Search for the biaxial strain in the (111) plane that gives FeSi (P2_13) a target in-plane stress

The question is at which biaxial strain in the (111) plane the in-plane stress of FeSi (P2_13) reaches 4.72 GPa, within 1.00 GPa. Calculations with LDA in VASP 6.6.1 answer it. Calculations can be performed at -2, -1, +1 and +2 % and at no other setting.

The first run is made at -1 %. It gives -5.52 GPa.
Status: the value is too low. Known relation: more stretching needs more tensile stress. Next setting: +2 %. Result: 9.74 GPa.
The last two results define a straight line. It meets the target near +1.0 %. The next run is at +1 %, the nearest available setting, and gives 5.09 GPa.
The tolerance is met. The search concludes with three runs in total.